At what pressure does the effective hole mass of Ta3VO10 (Pm) come to 2.190 mₑ? A result within 0.010 mₑ is accepted, and each run is made with LDA in GPAW 26.7.0. Only a limited set of settings is available for the calculations, namely 0, 3, 6 and 9 GPa.

A first run is made at 0 GPa, and a value of 2.321 mₑ is obtained.

The first run is made at an extreme setting and yields a value that is too high. The remaining settings all lie on one side of it, so 3 GPa is chosen next. The result is 2.194 mₑ. Since this lies within the tolerance, no further run is needed.